We determine the pressure at which Na2O (antifluorite) has a longitudinal speed of sound of 6.4 km/s. The tolerance is 0.1 km/s. Calculations use PBEsol as implemented in Quantum ESPRESSO. Calculations are available only at 0, 2.5, 5 and 7.5 GPa.

At 0 GPa, the first calculation yields 6.1 km/s. A value that is too low results from the first, extreme setting. Only the settings on one side stay in play. 2.5 GPa follows and gives 6.5 km/s. With this result inside the tolerance, the search stops.